For MoN (NiAs type), a volume per atom of 10.33 Å³ is targeted, with a tolerance of 0.01 Å³. The biaxial strain in the (10-10) plane is varied, and each setting is calculated with SevenNet-l3i5 in SevenNet 0.13.0. The search is restricted to 0, +0.75, +1.5 and +2.25 %, since runs are possible at these settings alone.

The search begins at 0 %, which gives 10.18 Å³. It is known that stretching a crystal usually gives it more volume. With the current value too low, this fixes the side on which the next setting lies. The run at +0.75 % gave 10.25 Å³. A straight line through the last two runs reaches the target at about +1.61 %. The nearest available setting is +1.5 %, which gives 10.33 Å³. The target was 10.33 Å³, and this result lies within the tolerance. The search therefore ends.